## Finding the biaxial strain in the (100) plane that gives K2GeSnCl6 (Pm) a chosen in-plane stress

The aim is to find the biaxial strain in the (100) plane at which K2GeSnCl6 (Pm) has an in-plane stress of 0.17 GPa, within 0.03 GPa. The runs were made with LAK in VASP 6.6.1. Runs are possible at -1.5, -0.75, +0.75 and +1.5 %, and not at any setting in between.

The result of the first run, at +1.5 %, is 0.30 GPa.

It is known that more stretching needs more tensile stress. As the value obtained so far is too high, the search moves to -0.75 %, and the result there is -0.19 GPa.

Drawing a straight line through the two latest points puts the target at roughly +0.90 %. At +0.75 %, the nearest available setting, the result is 0.16 GPa.

The result lies within the tolerance, and the search stops here.